## Finding the strain along [100] under uniaxial stress that gives Ba3ZrTi2O9 (Cmmm) the wanted mean nearest-neighbour distance

To find at which strain along [100] under uniaxial stress the mean nearest-neighbour distance of Ba3ZrTi2O9 (Cmmm) comes to 2.1739 Å, within 0.0008 Å, we ran calculations with PBE in VASP 6.6.1. Runs are possible at -3, -1.5, 0, +1.5 and +3 % and at no other setting.

Starting at -3 %, the calculation gives 2.1612 Å. With the result too low, the choice of the next setting follows from the fact that stretching a crystal usually moves its atoms apart. Running -1.5 % gives 2.1657 Å.

A straight line through the last two runs reaches the target at about +1.2 %. The nearest available setting is +1.5 %, which gives 2.1739 Å. This is within the tolerance, so the search ends here after three runs.